For NbMoSeS3 (P3m1), the pressure is to be found at which the change in volume per atom equals -7.191 % within 0.300 %. Runs are made with PBE+D3(BJ) in GPAW 26.7.0. Only the settings 1.5, 3, 4.5 and 6 GPa can be used for runs.

The initial run is carried out at 6 GPa and gives -8.026 %. The first run was made at an extreme of the available settings, and the value obtained was too low. Only the settings on one side therefore remain, and 4.5 GPa is taken next. It gives -6.490 %. The search ends without a suitable setting. The neighbouring settings 4.5 GPa and 6 GPa give results on either side of the target, -7.191 %, and both lie outside the tolerance. The nearest result, -6.490 %, belongs to 4.5 GPa. Linear interpolation places the target at about 5.2 GPa.